We look among 10 films that contain selenium for one with a minimum direct gap of 1.48 eV, within 0.06 eV. The candidates are calculated one after the other with LDA, using the unnamed plane-wave code. Each candidate's mean nearest-neighbour distance, known from earlier work of this kind, is given in the table that follows.

```
candidate             crystal structure                     film  mean nearest-neighbour distance (Å)
Bi2SeO2(100)                     I4/mmm                    3.9 Å                               2.2517
In4Se3(110)                        Pnnm                    9.3 Å                               2.6982
Te5Se(100)                           C2                    5.9 Å                               2.8804
ZnCdTeSe(11-20)                     R3m                   10.5 Å                               2.5028
ZnCdSe2(11-20)                     P3m1                    6.1 Å                               2.4191
Zn5Be15Se2S18(11-20)                  –   9 Å, Se at the surface                               2.0685
Y4Te4SeS(100)                      Imm2                    8.9 Å                               2.7920
Cd2HgSeS2(010)                       Cm                    4.1 Å                               2.4442
ZnHg2Te2Se(010)                       –  13 Å, Se at the surface                               2.5669
Sc2SeS2(100)                      I-4m2                    7.5 Å                               2.4502
```

Earlier results for films that contain selenium show that those with a larger mean nearest-neighbour distance mostly have a smaller minimum direct gap. This guides the choice of the next candidate. For the first candidate, ZnHg2Te2Se(010), the minimum direct gap comes out at 0.37 eV. The result is below the target. We therefore move to a smaller mean nearest-neighbour distance and take Bi2SeO2(100) (2.2517 Å), which gives 1.49 eV. This crystal is therefore the one we were looking for, and no further candidates need checking.